Goal: a volume per atom of 30.82 Å³ for Ge4TeSe3 (R3m), within 0.30 Å³, by adjusting the share of Ge replaced by Pb. All runs use PET-MAD-S 1.6 in UPET. The workflow only runs at a fixed set of settings, so I can choose among 0, 50, 75 and 100 % and no other values.

Starting at 0 %, I get 25.33 Å³. Run one was made at the extreme setting and fell short of the target. With the remaining settings all on one side, 75 % came next. Its result was 30.69 Å³. The value is within the tolerance, which completes the search in two runs.